Matching a wanted mean nearest-neighbour distance among crystals with the wurtzite structure that contain selenium

One by one, 8 crystals with the wurtzite structure that contain selenium can be calculated with PBEsol in GPAW. The question is which of them has a mean nearest-neighbour distance of 2.57 Å, within 0.01 Å. The mean atomic mass of every candidate is already known and listed below.

```
candidate	mean atomic mass (u)
VSe	65
ZnSe	72
BeSe	44
CdSe	96
HgSe	140
YSe	84
CuSe	71
MgSe	52
```

A pattern from earlier results for crystals with the wurtzite structure that contain selenium helps here: those whose mean atomic mass is higher mostly have a mean nearest-neighbour distance that is larger. First up is YSe, which gives 2.73 Å. Since the result is too high, the search turns to MgSe, whose mean atomic mass is lower at 52 u. Its result is 2.57 Å. That is close enough to the target to end the search, after two runs, with this crystal.